# The density of Ba2TiSnO6 (P4/mmm) as a function of biaxial strain in the (001) plane

At which biaxial strain in the (001) plane does the density of Ba2TiSnO6 (P4/mmm) come to 6.80 g/cm³, within 0.01 g/cm³? We answer this with calculations using PET-MAD-S 1.6 in UPET. Only the settings -3, -2, -1 and 0 % were available for the calculations.

Starting with -1 %, we get 6.72 g/cm³. The value so far is too low. Since stretching a crystal usually lowers its density, the next setting should lie on the side that corrects this, so we try -2 %, which gives 6.81 g/cm³. That is close enough to the target of 6.80 g/cm³, and the search stops after two runs. Between the runs, an interpolation gives about -1.89 % for exactly 6.80 g/cm³.